At what thickness of a film with (001) faces does the band gap of CaO (rock salt) come to 2.561 eV, within 0.020 eV? To find out, calculations were run with PBE in VASP 6.6.1. Calculations are available only at the settings 4.8, 9.7, 14.5 and 19.4 Å.

The search begins at 14.5 Å, where the result is 2.926 eV. Since the result is too high and its dependence on the setting is not yet known, a second calculation is made at 9.7 Å, giving 2.856 eV. A further step in the same direction is needed, as the target was not yet reached. At 4.8 Å, the result is 2.571 eV. This is close enough to the target of 2.561 eV, and the search stops.